**Finding the thickness of a film with (111) faces that gives SrF2 (fluorite) a chosen minimum direct gap**

The aim is to find the thickness of a film with (111) faces at which SrF2 (fluorite) has a minimum direct gap of 6.493 eV, within 0.005 eV. Method: PBEsol in GPAW 26.7.0. The search is limited to 6.6, 10, 13.3 and 16.6 Å, as runs at other settings are not possible.

The first run, at 10 Å, gives 6.542 eV. Too high. One point gives no direction, so the next run is at 16.6 Å, with 6.590 eV.

The last step moved away from the target, so the search turns to 6.6 Å on the other side. It gives 6.491 eV. This meets the target of 6.493 eV within the tolerance, and the search ends after three runs.

Below are the runs in sequence, as described above.

\begin{tabular}{lr}
\hline
thickness (Å) & minimum direct gap (eV) \\
\hline
10 & 6.542 \\
16.6 & 6.590 \\
6.6 & 6.491 \\
\hline
\end{tabular}